The question is which of 12 crystals that contain scandium has a formation energy of −0.5918 eV/atom, within 0.1000 eV/atom. The formation energy is calculated for one candidate at a time with LDA in CP2K 2026.2.

The volume per atom of every candidate is known from earlier calculations. It is listed below.

\begin{tabular}{lr}
\hline
candidate & volume per atom (Å³) \\
\hline
LaScAl2O6 (P4/mmm) & 9.8 \\
Sc2TeSe2 (I-4m2) & 27.2 \\
ScP2 (P6/mmm) & 15.7 \\
ScAl6Ga4InN12 (P1) & 11.2 \\
ScInN2 (I4\_1/amd) & 11.7 \\
Sc4AsP3 (Pm-3m) & 18.0 \\
Sc6FeTe2 (P-62m) & 20.2 \\
MgScGaO4 (R3m) & 11.0 \\
ScFeBiSbO6 (R3) & 12.7 \\
MgSc (CsCl type) & 22.1 \\
ScGeSbS4 (I-4m2) & 20.8 \\
LaScO3 (Pnma) & 12.8 \\
\hline
\end{tabular}

Among crystals that contain scandium, a larger volume per atom mostly goes with a higher formation energy. This rule comes from earlier results. It is used to pick the next candidate.

For ScInN2, the first candidate, the formation energy is −1.1558 eV/atom.

The target is higher. Hence ScP2 is tried, whose volume per atom is larger at 15.7 Å³. Its value is −0.6209 eV/atom.

This crystal is the one that was looked for.